### Target in-plane stress of PtSn3Se8 (C2/m): determination of the biaxial strain in the (001) plane

Calculations with rev-vdW-DF2 in CP2K determine the biaxial strain in the (001) plane at which the in-plane stress of PtSn3Se8 (C2/m) comes to -0.81 GPa, within 0.08 GPa. Runs can be performed at -1, -0.5, +0.5 and +1 % and at no other setting.

First run: -0.5 %, with -0.39 GPa. So far the value is too high, and more stretching needs more tensile stress. This points to -1 %, which gives -0.80 GPa. This meets the target within the tolerance, and no further runs are needed.